Minimum direct gap of HfO2 (Pnma) as a function of strain along [010] under uniaxial stress

We want the strain along [010] under uniaxial stress that brings the minimum direct gap of HfO2 (Pnma) to 3.302 eV. A deviation of up to 0.020 eV is accepted. The runs use PBEsol, in the unnamed code. We can only run the calculations at -3, -2, -1 and 0 %.

A first calculation at -1 % gives 3.172 eV. This falls short of the target. One result alone does not show the direction, so the next run is at -2 %. It returns 3.049 eV. On a straight line through the last two results, the target lies at about +0.1 %. At 0 %, the nearest available setting, we get 3.291 eV. That lies within the tolerance. The search is complete after three runs.